Which of 11 hafnium-doped crystals that contain oxygen has a change in volume per atom of 1.3 %, within 0.2 %? The change in volume per atom is calculated for one candidate at a time. The calculations use PBEsol in Quantum ESPRESSO.

The distance to the site's neighbours of every candidate is known from earlier calculations. Here they are.

```
candidate  crystal structure                      defect  mean distance to neighbours (Å)
ZrO2                P4_2/nmc  Hf-doped, cell of 24 atoms                             2.07
YTaO4                   P2_1  Hf-doped, cell of 24 atoms                             2.16
ZrTiO4                  Pnc2  Hf-doped, cell of 24 atoms                             2.08
Li2TaNbO6                 R3  Hf-doped, cell of 40 atoms                             2.07
ZrCdO3                   R3c  Hf-doped, cell of 30 atoms                             2.09
YAsO4                 I4_1/a  Hf-doped, cell of 24 atoms                             2.22
TiVAl2O6                 R-3  Hf-doped, cell of 40 atoms                             2.07
LiTaO3                   R3c  Hf-doped, cell of 40 atoms                             2.13
TiO2                I4_1/amd  Hf-doped, cell of 30 atoms                             2.05
La2TiZnO6                R-3  Hf-doped, cell of 30 atoms                             2.07
Sc2ZnO4                  R3m  Hf-doped, cell of 28 atoms                             2.14
```

For hafnium-doped crystals that contain oxygen, earlier results link two properties. When the distance to the site's neighbours is larger, the change in volume per atom is mostly smaller. The search follows this trend.

Start with Hf-doped LiTaO3. The calculation gives 2.9 %.

The result is above the target. A crystal with a larger distance to the site's neighbours is needed. Hf-doped YTaO4 has a distance to the site's neighbours of 2.16 Å, and it gives -1.5 %.

A straight line through the last two results puts the target at a distance to the site's neighbours of about 2.14 Å. Among the crystals left, Hf-doped Sc2ZnO4 comes nearest, at 2.14 Å. It gives 0.1 %.

In all, three runs were made. None of them gave the wanted crystal. By the rule that guided the search, its distance to the site's neighbours should be between 2.13 Å and 2.14 Å. No untried candidate has a distance to the site's neighbours in that range. The closest value, 0.1 %, was found for Hf-doped Sc2ZnO4.